The mean nearest-neighbour distance of crystals of space group Pm and a search for a target value

Which of 8 crystals of space group Pm has a mean nearest-neighbour distance of 2.42 Å, within 0.03 Å? I calculate the mean nearest-neighbour distance with MACE-MPA-0+D3(BJ) in MACE 0.3.16, one candidate at a time. I do not need to calculate the mean atomic mass. It is known for all candidates and listed here.

```
candidate    mean atomic mass (u)
Zn2CdHgSeS3                    77
AlIn7As2P6                     73
ZrHfTi2Se8                     83
TaNbSb2O10                     48
ZnAl6SiN8                      23
Sb2Te2Se                      116
ZnAl2SnN4                      37
AlGaIn3P5                      60
```

For crystals of space group Pm, earlier results suggest that the mean nearest-neighbour distance is mostly larger where the mean atomic mass is higher. I let this guide the search.

For ZnAl6SiN8, the first crystal I calculate, the result is 1.85 Å. The value falls short of the target, so I move to AlGaIn3P5, whose mean atomic mass of 60 u is higher. The calculation gives 2.43 Å. So this is the crystal the search was after, and I stop here.